Dependence of the volume per atom of TiNbCo4 (F-43m) on biaxial strain in the (001) plane

The biaxial strain in the (001) plane at which the volume per atom of TiNbCo4 (F-43m) reaches 12.579 Å³, within 0.020 Å³, is sought by calculations with PBE in the unnamed plane-wave code. The available settings are limited to -1.5, -0.75, 0, +0.75 and +1.5 %.

The search is started at 0 %, where 12.463 Å³ is obtained.

The value obtained so far is too low. Since stretching a crystal usually gives it more volume, +0.75 % was run next, and 12.569 Å³ was obtained. The target of 12.579 Å³ is thereby met within the tolerance. No further runs are needed.